The question is which of 11 crystals that contain titanium has a formation energy of -0.9316 eV/atom, within 0.0700 eV/atom. We calculate the formation energy for one candidate at a time, with LDA in SIESTA 5.4.2.

Previous calculations provide the mean nearest-neighbour distance of all candidates, and we summarise them in the table that follows.

| candidate | structure | mean nearest-neighbour distance (Å) |
|---|---|---|
| TiSeS | P2_1/m | 2.430 |
| TiW2Se6 | R-3 | 2.526 |
| TiCu | WC type | 2.604 |
| Ti4CN3 | C2/m | 2.094 |
| Ti4NbC2N3 | R3m | 2.114 |
| ZrTi3S8 | P2/m | 2.416 |
| TiAlWC | P-3m1 | 2.255 |
| ZrTiSn2S8 | P2/m | 2.498 |
| Ti2Pb2P3F3 | Pmmm | 2.312 |
| Sr2TiIrO6 | P4/mmm | 2.087 |
| TiTaMoSi6 | P2 | 2.516 |

Among crystals that contain titanium, a larger mean nearest-neighbour distance mostly goes with a higher formation energy, as earlier results show. We use this to choose which candidate to calculate.

1. The first candidate is TiCu. Its formation energy comes out as 0.0904 eV/atom.
2. Since we are above the target, we move to a smaller mean nearest-neighbour distance. ZrTi3S8, at 2.416 Å, gives -1.6317 eV/atom.
3. Linear estimate from the last two points: a mean nearest-neighbour distance of about 2.492 Å. The closest remaining candidate is ZrTiSn2S8, at 2.498 Å, and it yields -1.1235 eV/atom.
4. The last two results, on a straight line, point to a mean nearest-neighbour distance of roughly 2.529 Å. Among those left, TiW2Se6 is closest (2.526 Å). Result: -0.5850 eV/atom.
5. The result is above the target. We therefore choose a candidate with a smaller mean nearest-neighbour distance, namely TiTaMoSi6 (2.516 Å), and obtain -0.6101 eV/atom.

Here the search is closed with a negative result. The wanted crystal, aimed at -0.9316 eV/atom, should have a mean nearest-neighbour distance from 2.498 Å to 2.516 Å, judging by the guiding rule and the data at hand. No untried candidate has a mean nearest-neighbour distance there. Of all five runs, the one closest to the goal gave -1.1235 eV/atom for ZrTiSn2S8.